This entry records a search among 10 crystals of three elements for an effective hole mass of 0.499 mₑ, within 0.050 mₑ. I run revPBE in Quantum ESPRESSO for one candidate at a time. The crystal structures were relaxed beforehand with PBE, not with the method used here.

Earlier calculations give the following band gap for the candidates:

```
candidate  structure  band gap (eV)
Si5SnC6           Cm          1.412
Na3Li3P2        P3m1          1.166
ScGaN2          R-3m          1.514
MgAl2O4          R3m          4.533
Zn2TeSe         P3m1          0.550
ScInN2          R-3m          1.910
Na3Li3As2       P3m1          0.730
LuNbO4         P-4m2          1.820
Na3Li3Sb2       P3m1          0.985
ScAlN2          R-3m          0.845
```

In earlier results for crystals of three elements, the band gap and the effective hole mass mostly rise together, with a larger band gap usually meaning a larger effective hole mass. This guides my choice.

1. The first candidate is Si5SnC6, and its effective hole mass comes out as 0.568 mₑ.
2. The result is too high. Next is Na3Li3P2, whose band gap is smaller at 1.166 eV, and it gives 0.508 mₑ.

This crystal meets the target within the tolerance, and I stopped after two runs.